## Finding the biaxial strain in the (0001) plane that gives Si4SnC5 (R3m) the right mean nearest-neighbour distance

The question is which biaxial strain in the (0001) plane gives Si4SnC5 (R3m) a mean nearest-neighbour distance of 1.9151 Å, within a tolerance of 0.0008 Å. Each step is a calculation with MACE-MPA-0+D3(BJ), carried out in MACE 0.3.16. Runs are available at 0, +1.5, +3 and +4.5 % and at no other settings.

Starting at 0 %, the calculation returns 1.9038 Å.

It is known that stretching a crystal usually moves its atoms apart. Since the value found so far is too low, the search shifts accordingly to +3 %, where the result is 1.9146 Å.

That is within the tolerance, so the search ends there, after two runs.